Calculations with r2SCAN-L in VASP 6.6.1 were used to find at which pressure the volume per atom of Lu2Si2O7 (C2/m) came to 12.31 Å³, within 0.06 Å³. The runs were restricted to the following settings: 0, 4, 8, 12 and 16 GPa.

The search began at 0 GPa, where the calculation gave 12.62 Å³.

The value so far was too high. Since pressure lowers the volume per atom, the next run used 4 GPa, which gave 12.31 Å³.

With this value inside the tolerance, the search was complete after two runs.